A search among crystals of three elements for a given minimum direct gap

Which of 9 crystals of three elements has a minimum direct gap of 0.862 eV, within 0.080 eV? The minimum direct gap is calculated for one candidate at a time with HSE06 in PySCF. All calculations start from structures relaxed with LDA.

The mean atomic mass of each candidate is already known:

| candidate | structure | mean atomic mass (u) |
|---|---|---|
| CuSbBr4 | P2/m | 84.15 |
| CaTlCl3 | cubic perovskite | 70.16 |
| In4SbP3 | P-43m | 84.25 |
| CuSbI4 | P2/m | 115.48 |
| In2SbAs | P-4m2 | 106.58 |
| CdZnS2 | P-4m2 | 60.48 |
| Al3SbP2 | P3m1 | 44.11 |
| ZnHg3Te4 | P-4m2 | 147.19 |
| CuSbCl4 | P2/m | 54.52 |

In crystals of three elements, mean atomic mass and minimum direct gap mostly move in opposite directions, according to earlier results. So a higher mean atomic mass points to a smaller minimum direct gap. This guides the choice. The first calculation, for CaTlCl3, gives 5.274 eV. The result lies above the target. Next is ZnHg3Te4, with a higher mean atomic mass of 147.19 u. It gives 0.247 eV. That is too low. The next candidate has a lower mean atomic mass. It is CuSbI4, at 115.48 u, and it gives 0.872 eV. This is the crystal sought. The search took three runs.